The objective is to find, among 11 crystals that contain oxygen, a crystal whose band gap is 9.149 eV within 0.100 eV. Each candidate is calculated separately with HSE06@PBE in GPAW. The geometries were taken from an earlier relaxation with r2SCAN. The mean atomic mass of each candidate is already known and is listed below.

```
candidate	structure	mean atomic mass (u)
BeSO4	I-4	17.5
WSnO5	Cc	54.6
Zn2SiSnO6	R3	37.4
K2CO3	P2_1/c	23.0
NbSbO4	Pnna	46.4
InAsO4	P3_121	42.3
ZrHfN2O	Cm	62.7
LaLuMgO4	Aem2	57.5
SiGeO4	Fmmm	27.5
CaGe2O5	P-1	33.2
Sn2O3	P2_1/c	57.1
```

Within crystals that contain oxygen, earlier results show a smaller band gap for most of those with a higher mean atomic mass. This serves as a guide in choosing among the candidates.

1. For K2CO3, the first candidate, the calculated band gap is 5.832 eV.
2. The result lies below the target, so BeSO4 is taken next because of its lower mean atomic mass of 17.5 u. It gives 9.204 eV.

The search is therefore complete, with this crystal as the result after two runs.